Protocol: finding a chosen electron affinity within a set of films with (010) faces

The task is to find, among 8 films with (010) faces, one with an electron affinity of 4.683 eV ± 0.080 eV. Candidates are calculated one after another with RPBE in Quantum ESPRESSO. All calculations start from structures that were relaxed earlier with PBEsol. The band gap of each candidate is known from earlier calculations and is listed in the table below.

\begin{tabular}{lrrr}
\hline
candidate & crystal structure & film & band gap (eV) \\
\hline
NbNO(010) & P2\_1/c & 10.0 Å & 0.741 \\
ZnHg2Te2S(010) & Imm2 & 8.8 Å & 0.589 \\
AlInAsP(010) & Cc & 12.2 Å & 1.289 \\
HfO2(010) & P2\_1/c & 10.3 Å & 1.584 \\
NaBS2(010) & P2\_1/c & 8.2 Å & 2.185 \\
CdHg2Te3(010) & – & 14 Å, Te at the surface & 0.663 \\
CdHg2Te2Se(010) & – & 14 Å, Se at the surface & 0.446 \\
AlGa2AsP2(010) & Imm2 & 7.8 Å & 1.187 \\
\hline
\end{tabular}

The choice of candidates is guided by a trend seen in earlier results for films with (010) faces: where the band gap is larger, the electron affinity is mostly smaller. Starting with AlGa2AsP2(010), the calculated electron affinity is 4.065 eV. The value is too low, so the search turns to a smaller band gap: NbNO(010), at 0.741 eV, gives 2.212 eV. The rule of thumb fails for NbNO(010), whose result moved away from the target. The band gap is not all that counts, and further candidates are tried. Since the value is too low, the next crystal should have a smaller band gap. The choice is CdHg2Te2Se(010), at 0.446 eV, and it yields 4.643 eV. This crystal is the one that was looked for, so the search ends here.